This section searches 11 crystals that contain oxygen for a band gap of 2.83 eV ± 0.20 eV. Calculations use PBEsol in Quantum ESPRESSO, one candidate at a time. The mean nearest-neighbour distance of each candidate is known from earlier calculations:

\begin{tabular}{lrr}
\hline
candidate & structure & mean nearest-neighbour distance (Å) \\
\hline
Mg3ZnSi2O8 & R-3m & 1.78 \\
HfVO4 & P-42\_1m & 1.93 \\
ZnCd5O6 & P-3m1 & 2.30 \\
La2ZnSnO6 & P4/mmm & 2.13 \\
NaClO3 & P2\_13 & 1.69 \\
NbOF2 & P4/mmm & 1.98 \\
TiSnO4 & Cmmm & 1.98 \\
ScTaO4 & I4\_1md & 1.97 \\
MgIn2O4 & spinel & 2.07 \\
W2TeO9 & P4/mmm & 1.89 \\
SiO2 & Pa-3 & 1.82 \\
\hline
\end{tabular}

Trend used for selection, valid for crystals that contain oxygen: a larger mean nearest-neighbour distance usually goes with a smaller band gap, according to earlier results. For NaClO3, the first candidate, the calculation gives 5.60 eV. The result exceeds the target. The next choice, HfVO4, has a larger mean nearest-neighbour distance of 1.93 Å and gives 0.00 eV. Fitting a straight line to the last two points gives a mean nearest-neighbour distance of about 1.81 Å. SiO2, at 1.82 Å, is the nearest match left. It yields 4.39 eV. A straight line through the last two results puts the target at a mean nearest-neighbour distance of about 1.86 Å. Of the candidates left, W2TeO9 comes nearest, at 1.89 Å, and it gives 0.00 eV. The search ended without a match. Based on the results so far and the rule that guided the search, the wanted crystal should have a mean nearest-neighbour distance between 1.82 Å and 1.89 Å. None of the untried candidates lies in that range. The closest result was that of SiO2, at 4.39 eV.